Here the candidates are 11 crystals of space group R3, and the target is a minimum direct gap of 1.162 eV within 0.100 eV. We compute it with PBE in CP2K for one crystal at a time. Below is the mean atomic mass of each candidate, known before the search starts.

| candidate | mean atomic mass (u) |
|---|---|
| Na3VH6O7 | 14 |
| Cd2GeSnO6 | 51 |
| LiNbWO6 | 42 |
| LuAl3O6 | 35 |
| ScGa2InO6 | 40 |
| AlIn5N6 | 57 |
| CsInPb2F6 | 78 |
| NiSbO3 | 46 |
| Li5AuCl6 | 37 |
| AlGa2InS6 | 47 |
| Na2TaNbS6 | 51 |

For crystals of space group R3, earlier results suggest a simple rule: a higher mean atomic mass usually means a smaller minimum direct gap. We let this rule steer the search.

We start with AlGa2InS6 and obtain 0.891 eV.

As the value falls short of the target, the next candidate is chosen with a lower mean atomic mass. This is NiSbO3 (46 u), which yields 1.006 eV.

With the value too low, the next choice is LiNbWO6, which has a lower mean atomic mass of 42 u and gives 2.890 eV.

At this point the search has to stop. We were aiming for 1.162 eV, and the rule we followed, together with what the calculations gave, narrows the mean atomic mass to between 42 u and 46 u. No untried candidate sits in that interval. Of all three runs, the one for NiSbO3 came nearest, at 1.006 eV.